Finding a crystal among crystals of three elements that has the wanted shear modulus

Question: which of 11 crystals of three elements reaches a shear modulus of 85.77 GPa, to within 4.00 GPa? Candidates are run one after another with PET-OMAD-S in UPET 0.3.1. Earlier calculations have already provided the mean nearest-neighbour distance for all candidates. They are:

```
candidate  structure  mean nearest-neighbour distance (Å)
AlInP2         P-4m2                                2.421
Ta3NbSi4        Pmm2                                2.640
ScAlSb2          R3m                                2.701
ScAl2N3         P3m1                                1.924
AlB12C2         R-3m                                1.674
K2PtBr4       P4/mmm                                2.703
Mo2AsP         P-6m2                                2.461
Cs2BrCl         R-3m                                3.492
W3SiO8          Immm                                1.857
InB5P6            Cm                                1.997
CaPd2P2         Fmmm                                2.467
```

Among crystals of three elements, a larger mean nearest-neighbour distance has mostly gone with a lower shear modulus in earlier results, and the search uses that as a guide.

1. Starting with AlInP2, we get 33.83 GPa.
2. That is too low, so next comes a crystal with a smaller mean nearest-neighbour distance: ScAl2N3, at 1.924 Å. It gives 74.43 GPa.
3. Drawing a straight line through the last two points, the target should sit near a mean nearest-neighbour distance of 1.785 Å. W3SiO8 is nearest among those left, with 1.857 Å, and comes out at 86.88 GPa.

That matches the target of 85.77 GPa, so the search ends here.